## Mg3ZnSe4 (Cm): finding the share of Se replaced by S that gives the wanted lattice parameter a

At which share of Se replaced by S does the lattice parameter a of Mg3ZnSe4 (Cm) come to 15.3083 Å, within 0.0400 Å? We run r2SCAN calculations in VASP 6.6.1 to find out. We restrict the search to 0, 25, 50, 75 and 100 %, since the setup allows runs at these settings only.

We start at 50 % and get 14.9902 Å.

This is too low, and one run does not show which way to go, so we make a second run at 0 %. It gives 15.3197 Å.

This is within the tolerance, so the search ends.